Runs with LDA in VASP are used to pin down the biaxial strain in the (100) plane at which the in-plane stress of Co2AuSn (P4/mmm) equals 2.6 GPa, to within 0.6 GPa. Runs can only be done at -2, -1, +1 and +2 %. Nothing in between is available.

At -2 % the calculation returns -7.0 GPa.

Because more stretching needs more tensile stress, and the current value is too low, +1 % is the setting to try next. It gives 3.0 GPa.

With 3.0 GPa at +1 %, the target of 2.6 GPa is met, and the search ends after two runs.

An interpolation between the runs suggests that 2.6 GPa itself would come at roughly +0.88 %.